Aim: among 13 crystals that contain molybdenum, find one with a mean nearest-neighbour distance of 1.9983 Å, within 0.0300 Å. Candidates are calculated one by one with PBEsol in the unnamed code. The table gives the known mean atomic mass for every candidate.

```
candidate,structure,mean atomic mass (u)
TiTaMo2,Cmm2,105.18
TiCo6Mo,P-6m2,62.18
CrMoSi2S2,P2/m,44.71
Mo3P2C,R32,60.30
Ru9Mo,P-6m2,100.56
MoP,WC type,63.46
HfMoC,P3m1,95.48
NbCrMo,Imma,80.28
WMoSiB,P3m1,79.67
CrMo2Si2N5,R3m,37.01
Cr2W3MoN6,R3,69.63
TiMo5,P4/mmm,87.94
RuMo2,I4/mmm,97.66
```

Earlier results for crystals that contain molybdenum show that a higher mean atomic mass mostly goes with a larger mean nearest-neighbour distance, which guides the choice.

MoP comes first. Its mean nearest-neighbour distance is 2.4380 Å.

This is too high. The next candidate should have a lower mean atomic mass. CrMoSi2S2, at 44.71 u, gives 2.3027 Å.

The result is too high. Next comes CrMo2Si2N5, whose mean atomic mass is lower (37.01 u). It gives 1.9657 Å.

Search closed without a match. The results so far and the search rule place the wanted crystal at a mean atomic mass between 37.01 u and 44.71 u, but none of the untried candidates falls in that range. The closest result was that of CrMo2Si2N5, at 1.9657 Å.